A target formation energy among crystals of four elements

We look for a crystal with a formation energy of -1.7752 eV/atom, give or take 0.1000 eV/atom, among 13 crystals of four elements. Each candidate is calculated in turn with r2SCAN in VASP.

From earlier calculations, the mean nearest-neighbour distance of each candidate is already known. The values are listed below.

```
candidate,mean nearest-neighbour distance (Å)
HfGa2MoO8 (Cm),1.87
Al3InSb2P2 (R3m),2.48
Zr4HfC2N3 (I4/mmm),2.30
GeAs2Te2S2 (Imm2),2.42
Mg4SnSe3S2 (R-3m),2.71
YSc2AlN4 (Cmme),2.20
Cs2InAgF6 (Fm-3m),2.35
Ca4RhIrO8 (C2/m),2.08
LaLuY2O6 (Cm),2.26
Hf3Rh3SiGe2 (P-6),2.56
Ti2NiPd3Ge3 (Amm2),2.53
Co2NiRuSi8 (Pmmm),2.31
Mg2Sc3AlO8 (R-3m),1.99
```

To choose among the candidates, we relied on a trend seen in earlier results for crystals of four elements: a larger mean nearest-neighbour distance mostly comes with a higher formation energy.

We start with Mg4SnSe3S2, which gives -1.2799 eV/atom. To bring the value down, we take Hf3Rh3SiGe2, which has a smaller mean nearest-neighbour distance (2.56 Å). This gives -0.9914 eV/atom. With Hf3Rh3SiGe2 the value went the wrong way, contrary to the rule of thumb. This shows that the mean nearest-neighbour distance alone does not decide the result, and the search goes on. Since the value is too high, the next choice is GeAs2Te2S2, with a smaller mean nearest-neighbour distance of 2.42 Å. Its result is 0.0527 eV/atom. The result for GeAs2Te2S2 moved away from the target, against the rule of thumb, so the mean nearest-neighbour distance is not all that counts. We continue the search. To bring the value down, we take Mg2Sc3AlO8, which has a smaller mean nearest-neighbour distance (1.99 Å). This gives -3.4884 eV/atom. The next candidate is chosen with a straight line through the last two results, which meets the target at a mean nearest-neighbour distance of about 2.20 Å. This is closest to YSc2AlN4 (2.20 Å), which gives -1.7630 eV/atom. This is the crystal we were looking for, so the search ends here.